The task is to find which of 8 crystals of space group P2/m has an effective hole mass of 1.876 mₑ, within 0.060 mₑ. The effective hole mass is calculated for one candidate at a time with PBEsol+U in VASP 6.6.1.

Values of band gap for the candidates, as obtained in earlier calculations, are collected below.

\begin{tabular}{lr}
\hline
candidate & band gap (eV) \\
\hline
Ti3GeO8 & 1.9 \\
SrYbMg4Sb4 & 0.6 \\
GeSn3O8 & 0.8 \\
SrEuMg4Sb4 & 0.6 \\
Si3GeO8 & 3.7 \\
Hf3GeO8 & 2.5 \\
BaSrMg4Sb4 & 0.7 \\
SrCaMg4Sb4 & 0.7 \\
\hline
\end{tabular}

The selection relies on a trend seen in earlier results for crystals of space group P2/m: a larger band gap mostly accompanies a larger effective hole mass. The search begins with GeSn3O8, which gives 1.409 mₑ. Since the value falls short of the target, the search moves to a larger band gap and takes Ti3GeO8 (1.9 eV). Its result is 1.773 mₑ. A linear estimate from the last two results puts the target near a band gap of 2.2 eV. The nearest remaining candidate is Hf3GeO8 (2.5 eV), which yields 1.850 mₑ. This lies within the tolerance, which identifies this crystal as the one sought.